The aim is to find the thickness of a film with (0001) faces at which the density of states near the Fermi level of Ti (hcp) reaches 1.971 states/eV per atom, within 0.030 states/eV per atom, using PBEsol calculations in VASP 6.6.1. For now, the runs are limited to the settings 4.6, 9.2, 13.7 and 18.3 Å.

A first run at 18.3 Å comes out at 1.355 states/eV per atom.

Too low at the extreme setting means the remaining settings are all on one side. The next run uses 9.2 Å and returns 1.671 states/eV per atom.

The last change moved toward the target without reaching it, and 4.6 Å, further on, gives 1.966 states/eV per atom.

Being within the tolerance, this result concludes the search.